The pressure at which NbMoSeS3 (P3m1) has a density of 6.0 g/cm³ (tolerance 0.1 g/cm³) is determined from a series of LDA calculations with VASP. Calculations are available only at 0, 1.5, 3 and 6 GPa.

Starting at 0 GPa, the value obtained is 5.5 g/cm³. It is known that pressure raises the density. As the value so far is too low, the search continued with 1.5 GPa. The result was 5.7 g/cm³. The straight line through the previous two results meets the target at roughly 3.7 GPa, so the next run is at 3 GPa, the closest setting available. It gives 5.8 g/cm³. A straight line through the last two runs reaches the target at about 6.0 GPa. The nearest available setting is 6 GPa, which gives 6.0 g/cm³. This meets the target within the tolerance. No further runs were made.